Task: find the pressure at which the mean nearest-neighbour distance of SrZrFe4 (F-43m) reaches 2.603 Å, within 0.006 Å. Calculations with PBE in Quantum ESPRESSO answer this. Only the following settings are available for runs: 0, 4, 8, 12 and 16 GPa.

Starting at 12 GPa gives 2.623 Å.

The value is too high. Since pressure usually brings the atoms closer together, the next run uses 16 GPa, which gives 2.599 Å.

The target is met within the tolerance, which ends the search.

An interpolation between runs puts the exact value of 2.603 Å near 15.33 GPa.